## Looking through crystals of space group P4_2/mnm for a crystal with a given maximum zone-centre phonon frequency without LO shift

We search 15 crystals of space group P4_2/mnm for one with a maximum zone-centre phonon frequency without LO shift of 726.7 cm⁻¹ to within 20.0 cm⁻¹, running PBEsol calculations in the unnamed code one candidate at a time.

Here is the mean nearest-neighbour distance of each candidate, as found in earlier calculations.

```
candidate  mean nearest-neighbour distance (Å)
MgS                                       2.43
SnO2                                      2.07
MgO                                       1.96
LuPt4P2                                   2.41
ZnSe                                      2.42
GeO2                                      1.88
Ga3Fe                                     2.35
ZnO                                       1.94
GaN                                       1.92
LuPd4P2                                   2.45
MgTe                                      2.77
Ga3Os                                     2.45
NbNi4P2                                   2.25
MoO2                                      1.99
CdSe                                      2.61
```

We let earlier results for crystals of space group P4_2/mnm guide the choice. In those, the ones with a larger mean nearest-neighbour distance mostly have a lower maximum zone-centre phonon frequency without LO shift.

First up is MoO2. Its maximum zone-centre phonon frequency without LO shift is 618.4 cm⁻¹. With the result below the target, the next choice is GeO2, which has a smaller mean nearest-neighbour distance of 1.88 Å. Its result is 816.9 cm⁻¹. We need to come down, so we try a larger mean nearest-neighbour distance: ZnO at 1.94 Å, which gives 572.4 cm⁻¹. The last two results, joined by a straight line, call for a mean nearest-neighbour distance of about 1.90 Å. We take GaN, the nearest remaining match at 1.92 Å, and get 729.9 cm⁻¹. With this result within the tolerance, we have found our crystal after four runs in total.